Among 10 crystals with the spinel structure, we look for one with an elastic constant C44 of 111 GPa, within 4 GPa, calculating each candidate separately with PBEsol in VASP.

The table lists the volume per atom of each candidate, taken from earlier calculations.

<table>
<tr><th>candidate</th><th>volume per atom (Å³)</th></tr>
<tr><td>In2NiS4</td><td>19.923</td></tr>
<tr><td>CaAl2S4</td><td>20.693</td></tr>
<tr><td>MgIr2O4</td><td>11.593</td></tr>
<tr><td>MgSc2S4</td><td>21.171</td></tr>
<tr><td>ZnGa2O4</td><td>10.403</td></tr>
<tr><td>Li2MoO4</td><td>10.567</td></tr>
<tr><td>Zn2SnO4</td><td>11.560</td></tr>
<tr><td>ZnAl2S4</td><td>17.723</td></tr>
<tr><td>MgAl2O4</td><td>9.509</td></tr>
<tr><td>Hf2SiN4</td><td>11.383</td></tr>
</table>

Earlier results indicate that, for crystals with the spinel structure, the elastic constant C44 is mostly lower where the volume per atom is larger. The choice of candidates follows this pattern. First in line is MgSc2S4, with a calculated value of 35 GPa. To bring the value up, the search moves to a smaller volume per atom. With 11.593 Å³, MgIr2O4 is chosen, and it gives 40 GPa. Since the value is too low, we turn to MgAl2O4, with a smaller volume per atom of 9.509 Å³. The result is 142 GPa. A linear estimate based on the last two results points to a volume per atom of about 10.142 Å³, and ZnGa2O4, the nearest remaining candidate at 10.403 Å³, yields 111 GPa. That matches the target of 111 GPa, so this is the crystal that was sought.